### Which of the crystals of space group Cm meets a longitudinal speed of sound target

Aim: among 9 crystals of space group Cm, find one with a longitudinal speed of sound of 4.1 km/s, within 0.2 km/s. Candidates are calculated one by one with PET-MAD-S 1.6+D3(BJ) in UPET. Listed below, the mean atomic mass of every candidate, known beforehand.

\begin{tabular}{lr}
\hline
candidate & mean atomic mass (u) \\
\hline
HfTi2Si3C6 & 36 \\
Ga3In3Sb2P4 & 77 \\
ZnCd2Te3 & 112 \\
Al2B3As4P & 42 \\
Al2GaB3P6 & 28 \\
Sc3Al2InN6 & 32 \\
Zn2BeHg3Te6 & 126 \\
Sc4AlGa2InN8 & 36 \\
YSc5InN7 & 38 \\
\hline
\end{tabular}

The choice of candidate relies on earlier results for crystals of space group Cm, in which a higher mean atomic mass mostly came with a lower longitudinal speed of sound.

Starting with YSc5InN7, the longitudinal speed of sound comes out as 8.4 km/s. A higher mean atomic mass should lower the result. Candidate ZnCd2Te3 (112 u) gives 3.3 km/s. Since the value is below the target, Ga3In3Sb2P4 follows, with its lower mean atomic mass of 77 u. It gives 4.6 km/s. End of search, three runs in total. By the results and the rule used to choose candidates, the mean atomic mass sought lies between 77 u and 112 u. No untried candidate has a mean atomic mass in this window. Closest: Ga3In3Sb2P4, with 4.6 km/s.